## Locating a given ionisation energy among films with (11-20) faces

The question considered is which of 12 films with (11-20) faces reaches an ionisation energy of 5.374 eV, with a tolerance of 0.100 eV. The ionisation energy is computed candidate by candidate, with r2SCAN+D3(BJ) in the unnamed plane-wave code.

For reference, the band gaps of the candidates, taken from earlier calculations, are as follows.

| candidate | crystal structure | film | band gap (eV) |
|---|---|---|---|
| RbSrCO3F(11-20) | P-6m2 | 13.2 Å | 4.312 |
| GaInAsP(11-20) | R3m | 8.3 Å | 1.482 |
| BaAgBi(11-20) | P6_3/mmc | 9.8 Å | 0.558 |
| CdCN2(11-20) | R-3m | 8.8 Å | 2.555 |
| MgMoN2(11-20) | P6_3/mmc | 7.2 Å | 0.231 |
| AlInBiAs(11-20) | R3m | 20.1 Å | 0.453 |
| Y2ScAlO6(11-20) | P-6m2 | 5.3 Å | 3.460 |
| Zn2SeS(11-20) | P3m1 | 3.9 Å | 3.451 |
| CaRu2O6(11-20) | P-31m | 10.4 Å | 0.277 |
| Zn2BeTeSe2(11-20) | P3m1 | 4.0 Å | 3.173 |
| InGaZnO4(11-20) | R3m | 6.6 Å | 2.128 |
| ScInN2(11-20) | R-3m | 11.5 Å | 0.651 |

The choice of candidate is guided by earlier results for films with (11-20) faces: where the band gap is larger, the ionisation energy is mostly higher as well.

Zn2BeTeSe2(11-20) is taken first. Its ionisation energy comes out as 6.004 eV.

As the result exceeds the target, the next candidate should have a smaller band gap. InGaZnO4(11-20), with 2.128 eV, yields 6.514 eV.

For InGaZnO4(11-20), the value departed from the target against expectation, which indicates that the band gap is not the only relevant factor. To bring the result down, a crystal with a smaller band gap is chosen, namely AlInBiAs(11-20) at 0.453 eV, and it yields 4.682 eV.

A linear estimate from the last two results places the target near a band gap of 1.086 eV. The closest remaining candidate is GaInAsP(11-20), at 1.482 eV, which yields 5.345 eV.

This crystal is the one that was sought, and the search ends here.